Using HSE06 in the unnamed code, we search for the share of Na replaced by Li at which the mean nearest-neighbour distance of Na2CO3 (P6_3/mmc) equals 1.661 Å within 0.004 Å. Keep in mind that runs exist for 0, 25, 50, 75 and 100 % only.

Starting at 0 %, we obtain 1.680 Å. With 50 %, the next run gives 1.659 Å. This is the only direction left, because the first run used the last setting at one end of the range and its value was too high.

We are within the tolerance now, so the search stops here after two runs. By interpolation, the setting for exactly 1.661 Å is about 45.2 %.